The lattice parameter a of YZr3HfAlN2 (P3m1) is to be brought to 3.1815 Å, within 0.0060 Å, by varying the pressure. Each run is a MACE-MPA-0 calculation in MACE 0.3.16. The accessible settings are limited to 0, 5, 10 and 15 GPa.

A first run at 0 GPa yields 3.3026 Å. So far the value is too high, and pressure usually shortens the lattice parameters. Hence the next run uses 10 GPa. Result: 3.2165 Å. By a straight line through the last two points, the target lies at about 14.1 GPa. 15 GPa is nearest and gives 3.1825 Å. That is within the tolerance. The search stops here, after three runs.